Using the unnamed code at the r2SCAN level, we search for the biaxial strain in the (0001) plane at which the volume per atom of Ti3Cu2P6TeO24 (R3) equals 12.91 Å³ within 0.04 Å³. The available runs are restricted to settings of -3, -1.5, 0, +1.5 and +3 %.

We begin at −3 %, which gives 12.33 Å³.

The value obtained so far is too low. Since stretching a crystal usually gives it more volume, the next run used −1.5 %, which gave 12.54 Å³.

A straight line through the last two runs reaches the target at approximately +1.1 %. The nearest available setting, +1.5 %, gives 12.90 Å³.

The value thus meets the target of 12.91 Å³ within the stated tolerance, and the search ends here after three runs.